The question is at which biaxial strain in the plane normal to [001] the shortest interatomic distance of PtTe2 (P-3m1) comes to 2.705 Å, within 0.002 Å. It was answered by calculations with PBEsol using the unnamed code. Only the values -3, -1.5, -1, 0, +0.5, +1, +1.5, +2.5 and +3 % can be sampled in the calculations.

The first run, at 0 %, gave 2.675 Å. The result up to this point was too low. This, together with the fact that stretching a crystal usually moves its atoms apart, led to +1 % being calculated next, and 2.684 Å was obtained. By a linear estimate, the target is reached at about +3.33 %. The run at the nearest setting, +3 %, yielded 2.705 Å. As this falls within the tolerance, no further settings were examined.